## Tuning the mean nearest-neighbour distance of Li4CdP2 (R-3m) through the thickness of a film with (11-20) faces

To find the thickness of a film with (11-20) faces at which Li4CdP2 (R-3m) attains a mean nearest-neighbour distance of 2.413 Å, within 0.002 Å, we performed a series of PBE calculations with GPAW. Since runs are possible only at 4.4, 6.6, 8.7 and 10.9 Å, the answer is restricted to these values.

An initial calculation at 6.6 Å yields 2.436 Å. With the value above the target and only one run available, we probed the dependence with a calculation at 10.9 Å, which gives 2.454 Å.

The previous step took the value further from the target, and the next calculation was therefore made at 4.4 Å, on the other side. It yields 2.414 Å. This is close enough to the target of 2.413 Å to fall within the tolerance, which ended the search.